Finding a match for a given band gap in crystals with the half-Heusler structure

Which of these 10 crystals with the half-Heusler structure has a band gap of 0.323 eV, within 0.050 eV? We calculate the band gap one candidate at a time, using PBE in FLEUR. Structures were not relaxed in these runs. They had been relaxed earlier with PBEsol. The table lists the known mean atomic mass of each candidate.

| candidate | mean atomic mass (u) |
|---|---|
| NiReSb | 122 |
| TiNiGe | 60 |
| MgAuSn | 113 |
| HfNiGe | 103 |
| ZrNiGe | 74 |
| LaOF | 58 |
| DyNiSb | 114 |
| VFeSb | 76 |
| ZrCoAs | 75 |
| LiMgSn | 50 |

Earlier results on crystals with the half-Heusler structure are used here. In that group, the band gap is mostly smaller where the mean atomic mass is higher. Start: ZrNiGe, with a band gap of 0.733 eV. The result is above target. We move to a higher mean atomic mass and pick VFeSb (76 u). Result: 0.347 eV. This is the crystal that was looked for. The search ends after two runs.